Finding the biaxial strain in the (11-20) plane at which MgZn4CdS6 (R3m) reaches a target in-plane stress

Here the biaxial strain in the (11-20) plane is varied until the in-plane stress of MgZn4CdS6 (R3m) comes to 0.58 GPa, allowing 0.10 GPa either way. Each run is an LDA calculation in VASP 6.6.1. Of all the settings one might want, only -1, -0.5, +0.5 and +1 % can actually be computed.

A first run at −0.5 % comes out at −0.62 GPa. So far the result is too low, and because more stretching needs more tensile stress, the search moves to +0.5 %. That run gives 0.63 GPa. That counts as a match for the target, and the search is finished after two runs. Exactly 0.58 GPa would lie at about +0.460 %, judging by interpolation between the runs.